Using PET-OMat-S in UPET, the biaxial strain in the (0001) plane is varied until the in-plane stress of FeNi2SbO6 (R3) lies within 0.70 GPa of 3.62 GPa. The available settings were limited to -2, -1, +1 and +2 %.

The first run, at +2 %, gives 6.39 GPa. So far the result is too high, and because more stretching needs more tensile stress, the search moves to +1 %. There the calculation gives 3.30 GPa. Here the target of 3.62 GPa is met within the tolerance, after two runs in total.